What strain along [11-20] under uniaxial stress gives ScCuTe2 (P3m1) the volume per atom we are after

To find the strain along [11-20] under uniaxial stress at which ScCuTe2 (P3m1) has a volume per atom of 25.024 Å³ (within 0.020 Å³), I did a series of PET-OMat-S+D3(BJ) runs with UPET. Bear in mind that the only settings available for runs are -2, -1, 0, +1 and +2 %.

I started at 0 %, which gave 25.058 Å³. Because stretching a crystal usually gives it more volume, a value that is too high tells you which side of the range to search. I therefore went to -2 % and got 24.894 Å³. As the target is bracketed by the runs at -2 % and 0 %, I chose a point in between, -1 %, which gave 24.977 Å³. None of the available settings gets within the tolerance. The target of 25.024 Å³ sits between the results for -1 % and 0 %, adjacent settings, and the better of them is 0 % with 25.058 Å³. A linear interpolation suggests the target would be reached at about -0.4 %.